**Search over strain along [11-20] under uniaxial stress for the target volume per atom of TiMo3N4 (P-6m2)**

For TiMo3N4 (P-6m2), we vary the strain along [11-20] under uniaxial stress and calculate the volume per atom with MACE-MPA-0 in MACE until it meets 9.859 Å³, within 0.008 Å³. Only the settings -1.6, -0.8, 0, +0.8 and +1.6 % are available for runs.

We start at 0 % and obtain 9.931 Å³. Because stretching a crystal usually gives it more volume, a result that is too high points to -0.8 % as the next setting. That run gives 9.894 Å³. The last two runs, joined by a straight line, point to roughly -1.56 %. At -1.6 %, the nearest available setting, the result is 9.856 Å³. This value falls within the tolerance, and the search concludes.